Finding a desired cohesive energy among crystals of space group P3m1

Target: a cohesive energy of 2.324 eV/atom, within 0.010 eV/atom. Candidates: 8 crystals of space group P3m1. Method: Hartree-Fock in VASP, one candidate per run. Structural relaxation was done separately, with HSE06.

The mean atomic mass is known for every candidate. It is listed below.

\begin{tabular}{lr}
\hline
candidate & mean atomic mass (u) \\
\hline
AlAgS2 & 49.7 \\
AlB2SbP2 & 38.7 \\
AlAuS2 & 72.0 \\
MgCdS2 & 50.2 \\
MgZnO2 & 30.4 \\
AlB2SbAs2 & 53.4 \\
MgZnS2 & 38.5 \\
AgGaS2 & 60.4 \\
\hline
\end{tabular}

Earlier results for crystals of space group P3m1 show that a higher mean atomic mass mostly goes with a lower cohesive energy. This guides the choice.

The first candidate is MgZnS2. Its cohesive energy comes out at 2.470 eV/atom. Too high, so a crystal with a higher mean atomic mass is tried: AlAgS2, at 49.7 u, which gives 2.334 eV/atom. This crystal is the one sought, and the search stops.